## Finding the biaxial strain in the (111) plane that gives MgS (rock salt) a desired band gap

The question here is at which biaxial strain in the (111) plane the band gap of MgS (rock salt) reaches 4.916 eV, within 0.020 eV. Calculations with TASK in GPAW 26.7.0 are used to answer it. Before these calculations, all structures were relaxed with PBEsol. Calculations are available only at the following settings: 0, +0.75, +1.5 and +2.25 %.

The search opens with a run at +0.75 %, which gives 5.033 eV. The value is above the target, but a single run does not show the direction, so we try +2.25 % next and obtain 4.814 eV. A linear estimate from the last two points puts the target near +1.55 %, so we run at +1.5 %, the closest setting, and obtain 4.925 eV. This is within the tolerance, so the search ends here after three runs.